The question taken up next concerns Ta3NbO10 (Pmm2): which biaxial strain in the (001) plane gives it a volume per atom of 12.686 Å³, to within 0.010 Å³? It is settled by calculations with PET-MAD-S 1.6 in UPET. Calculations are available at 0, +0.5, +1 and +1.5 % and at no other settings.

At 0 %, the starting point, the result is 12.426 Å³. The value so far is too low. Since stretching a crystal usually gives it more volume, the next setting is +1 %, which gives 12.597 Å³.

A straight line through the last two runs reaches the target at about +1.52 %. The nearest available setting is +1.5 %, which gives 12.685 Å³. The target of 12.686 Å³ is thereby met within the tolerance, after three runs in all.